## Searching crystals of four elements for a chosen effective electron mass

Which of 14 crystals of four elements has an effective electron mass of 0.16 mₑ, within 0.02 mₑ? We calculate the effective electron mass with PBEsol in SIESTA, one candidate at a time. Earlier calculations give the minimum direct gap for every candidate, as shown in the following table.

```
candidate           minimum direct gap (eV)
Lu2ScGaS6 (P-6m2)                       0.6
Na2Mg2CS (P4mm)                         0.8
NaCNO (R3m)                             4.6
Sc2AlGa2N5 (C2/m)                       1.5
Ca2ZrTiO6 (P4/mmm)                      2.5
MgAlInO4 (R3m)                          2.8
LiAlSn2O6 (R3)                          2.3
LiZr2BiO6 (R3)                          2.9
NaAsPI (P4mm)                           1.2
Rb3TaNb2O9 (Cm)                         2.3
ScTa2AgO7 (P4/mmm)                      1.7
Al4SeC2S (I-4)                          1.4
ScAl2SbO6 (R3)                          2.7
Ca2TiSnO6 (P4/mmm)                      3.1
```

The choice of candidate is guided by earlier results for crystals of four elements, in which a larger minimum direct gap mostly came with a larger effective electron mass. For LiZr2BiO6, the first candidate, the calculated effective electron mass is 0.69 mₑ. Too high. The next choice is Na2Mg2CS, with a smaller minimum direct gap of 0.8 eV, and it yields 0.16 mₑ. That is close enough to 0.16 mₑ, and the search among the crystals is complete.